### Matching a desired formation energy within crystals that contain yttrium

A formation energy of -0.5084 eV/atom, within 0.1000 eV/atom, was sought among 15 crystals that contain yttrium by calculating one candidate at a time with r2SCAN in GPAW 26.7.0.

The candidates are listed below together with their mean nearest-neighbour distance, as determined in earlier calculations.

| candidate | structure | mean nearest-neighbour distance (Å) |
|---|---|---|
| KYNb2O6 | I-42m | 2.12 |
| YGa3 | Cu3Au type | 3.00 |
| Y3Al3Ni2Pd | P-6 | 2.70 |
| Y5Ge3 | P6_3/mcm | 2.96 |
| YPb3 | Cu3Au type | 3.43 |
| Li2YScS4 | C2/m | 2.62 |
| YScIn2N4 | I-4m2 | 2.27 |
| YZn | CsCl type | 3.08 |
| YGa6 | Pm-3m | 2.56 |
| YTaO4 | P-4m2 | 2.09 |
| KYSn2O6 | Fm-3m | 2.17 |
| Y2WO6 | Cmce | 2.02 |
| YAs | rock salt | 2.91 |
| Y2CdSe4 | spinel | 2.72 |
| YTlSe2 | I4/mcm | 2.94 |

Earlier results for crystals that contain yttrium show that those with a larger mean nearest-neighbour distance mostly have a higher formation energy. This relation was used to guide the choice of candidates.

First, YAs was calculated, yielding a formation energy of -1.8467 eV/atom. This result is too low, so a candidate with a larger mean nearest-neighbour distance was taken next: YZn, with a mean nearest-neighbour distance of 3.08 Å. It gave -0.4090 eV/atom. This crystal was therefore identified as the one sought, after two runs.